The goal was to find, among 9 crystals that contain lutetium, a crystal with a formation energy of -1.1798 eV/atom, give or take 0.1000 eV/atom. Candidates were calculated one by one with SevenNet-0 in SevenNet 0.13.0. Earlier calculations had already given the volume per atom of each candidate, as listed below.

| candidate | structure | volume per atom (Å³) |
|---|---|---|
| LuAgSO | I-4m2 | 17.38 |
| LuYTi2O6 | P4/mmm | 11.70 |
| LuAl3 | Cu3Au type | 18.61 |
| LuPd3 | Cu3Au type | 17.08 |
| LuScO3 | P3m1 | 12.03 |
| LuYO2F2 | R3m | 12.96 |
| LuSc2AlO6 | P-6m2 | 12.13 |
| LaLu3S4 | Pm-3m | 20.98 |
| LuScTe2 | R-3m | 26.65 |

For crystals that contain lutetium, earlier results suggested that a larger volume per atom usually meant a higher formation energy, so the search followed that lead.

First came LuScO3, and its formation energy turned out to be -3.5489 eV/atom. That was too low, so the next candidate had a larger volume per atom: LaLu3S4, with 20.98 Å³. It gave -1.9026 eV/atom. The last two points, on a straight line, placed the target at a volume per atom of about 24.91 Å³. Among those left, LuScTe2 with 26.65 Å³ came closest. Its result was -1.1689 eV/atom. With that result, the search had found its crystal after three runs.